To locate the pressure at which SiGeP2 (P3m1) attains a mean nearest-neighbour distance of 2.279 Å within 0.001 Å, we performed LDA calculations in VASP 6.6.1 at several settings. Runs are available at 0, 0.5, 1 and 2 GPa and at no other setting.

A first calculation at 0 GPa gives a value of 2.286 Å. As the current result is too high and pressure usually brings the atoms closer together, the search continues on the side this indicates, with 0.5 GPa. That run gives 2.283 Å. A straight line through the last two runs reaches the target at about 1.17 GPa. The nearest available setting is 1 GPa, and there the calculation gives 2.279 Å. This lies within the tolerance around the target of 2.279 Å, so the search ends here after three runs.